The aim was to find which of 15 crystals that contain lanthanum has a band gap of 0.966 eV to within 0.200 eV. Candidates were calculated one after another with the unnamed code at the r2SCAN level.

The formation energy of each candidate, as known from earlier calculations, is listed in the following table.

```
candidate     structure  formation energy (eV/atom)
Ca3LaSn2          P-3m1                     -0.7100
KLaHf2O6          I-42m                     -3.5242
La3Eu3Ga2O10       Fmm2                     -2.9137
La2BeSb2Te        P-6m2                     -0.8284
LaGaRu           P4/nmm                     -0.6065
KLaHf2Se6        P4/mmm                     -1.5820
Ba2LaSbO6           R-3                     -2.8638
La2MgTiO6           R-3                     -3.5634
Cs3La3Si2Cl4         Cc                     -1.4469
CsLaZrHfO6           Cm                     -3.4493
LaGa3Pd2         P6/mmm                     -0.8056
LaMnBiO          P4/nmm                     -1.8954
LaNi2Si2         I4/mmm                     -0.7783
La2BeAs2Te        P-6m2                     -1.1502
LaTaO4           Pmn2_1                     -3.2693
```

For crystals that contain lanthanum, earlier results indicate that the band gap is mostly smaller when the formation energy is higher. This relation was applied in selecting the candidates.

The calculation for LaTaO4, chosen as the first candidate, yielded 4.353 eV. As the value was too high, La2BeAs2Te was taken next because of its higher formation energy of -1.1502 eV/atom. A value of 1.562 eV was obtained. According to a linear estimate, the target corresponded to a formation energy of about -0.6977 eV/atom. The next candidate was Ca3LaSn2 (-0.7100 eV/atom), which gave 0.000 eV. A straight line through the last two results put the target at a formation energy of about -0.9822 eV/atom. Of the candidates left, La2BeSb2Te came nearest, at -0.8284 eV/atom, and gave 0.936 eV. With this value, the crystal sought was found, and no further candidates were examined.